## Finding the pressure that gives HfTi2NbO8 (Cmm2) a wanted lattice parameter c

The question here concerns HfTi2NbO8 (Cmm2): what pressure brings its lattice parameter c to 6.1315 Å, give or take 0.0030 Å? Calculations with PET-OMat-S, carried out in UPET, provide the answer. The settings available for the runs are limited to 0, 2.5, 5 and 10 GPa.

The first run, at 0 GPa, gives 6.1468 Å. The result up to this point is too high. It is known that pressure usually shortens the lattice parameters, so the setting has to be shifted accordingly, and with 2.5 GPa the calculation gives 6.1304 Å. This lies within the tolerance of the target, so the search ends here. If we interpolate between the calculated points, the value of exactly 6.1315 Å corresponds to roughly 2.33 GPa.